### Tuning the density of Fe3CoNi2 (Pmmm) by pressure

At which pressure does the density of Fe3CoNi2 (Pmmm) reach 8.500 g/cm³, within 0.020 g/cm³? We answer this with PBE calculations in the unnamed plane-wave code. Only the settings 0, 2.5, 5 and 7.5 GPa are available for runs.

Starting at 0 GPa gives 8.399 g/cm³.

The value so far is too low. Since pressure raises the density, the next run uses 5 GPa. It gives 8.611 g/cm³.

From the last two runs, a linear estimate gives roughly 2.4 GPa. The nearest setting is 2.5 GPa, with a result of 8.507 g/cm³.

The deviation from the target of 8.500 g/cm³ is within the tolerance, so no further runs are needed.

All runs from this section are collected in the following table in the order they were carried out.

| pressure (GPa) | density (g/cm³) |
|---|---|
| 0 | 8.399 |
| 5 | 8.611 |
| 2.5 | 8.507 |